Using PET-OMAD-S+D3(BJ) in UPET, the bulk modulus is calculated candidate by candidate until one of the 12 crystals that contain selenium comes within 0.9 GPa of 57.7 GPa. The table below lists the volume per atom of each candidate, taken from earlier calculations.

| candidate | structure | volume per atom (Å³) |
|---|---|---|
| ZnCd3Te2Se2 | Pm | 28.52 |
| Mg6TeSe3S2 | P3m1 | 25.09 |
| MoTeSe | Cm | 20.81 |
| Cd4SeS3 | P-43m | 24.81 |
| Mo2TeSe2S | R3m | 18.95 |
| Zn6Se5S | Cm | 21.13 |
| Cd4Se3S | P-43m | 26.41 |
| Cd2SeS | P-4m2 | 25.59 |
| Al3GaTe2SeS | P3m1 | 25.07 |
| BiSb5Te6Se3 | Cm | 28.33 |
| Mg2SiSe4 | spinel | 21.19 |
| ZnCd3TeSe2S | Pm | 26.25 |

The choice of candidates follows a pattern seen in earlier results for crystals that contain selenium: a larger volume per atom mostly comes with a lower bulk modulus. A first calculation for Cd2SeS yields a bulk modulus of 60.8 GPa. The result exceeds the target. Moving to a larger volume per atom, the next candidate is Cd4Se3S (26.41 Å³), which gives 58.0 GPa. This is the crystal that was looked for, so the search ends here.